Which of 13 crystals that contain sulfur has a mean nearest-neighbour distance of 2.54 Å, within 0.02 Å? Candidates are calculated one at a time with PBE in Quantum ESPRESSO. Each candidate is listed with its known mean atomic mass:

| candidate | mean atomic mass (u) |
|---|---|
| Zn3HgS4 (P3m1) | 65.6 |
| GaAuS2 (P3m1) | 82.7 |
| ScTaPb2S6 (Pmna) | 83.3 |
| TaAgS2 (P6_3mc) | 88.2 |
| SnPbTeS (P4/mmm) | 121.4 |
| CdHgS2 (R3m) | 94.3 |
| BiSbS3 (Immm) | 85.4 |
| NbS (NiAs type) | 62.5 |
| KVSO2 (P4mm) | 30.8 |
| TaCu3Se2S2 (Cmm2) | 74.2 |
| V2S5 (I4/mmm) | 37.5 |
| Zn3Te2S (Cm) | 80.6 |
| Be3CdS4 (P3m1) | 33.5 |

In earlier results on crystals that contain sulfur, mean atomic masses and mean nearest-neighbour distances mostly rise together, a higher mean atomic mass going with a larger mean nearest-neighbour distance. The search relies on this. Run 1: CdHgS2, giving 2.58 Å. Next, with a lower mean atomic mass: BiSbS3 (85.4 u), giving 2.65 Å. The step to BiSbS3 led away from the target, which shows that mean atomic mass is only a rough guide. The search proceeds. Since the value is too high, the next candidate is TaCu3Se2S2, whose mean atomic mass is lower (74.2 u). Result: 2.37 Å. The last two results give a linear estimate of about 81.0 u for the mean atomic mass, so Zn3Te2S, at 80.6 u, is next. It gives 2.49 Å. A straight line through the last two results puts the target at a mean atomic mass of about 83.3 u. Of the remaining candidates, ScTaPb2S6 comes nearest (83.3 u) and gives 2.54 Å. ScTaPb2S6 gives 2.54 Å, which meets the target of 2.54 Å. The search took five runs.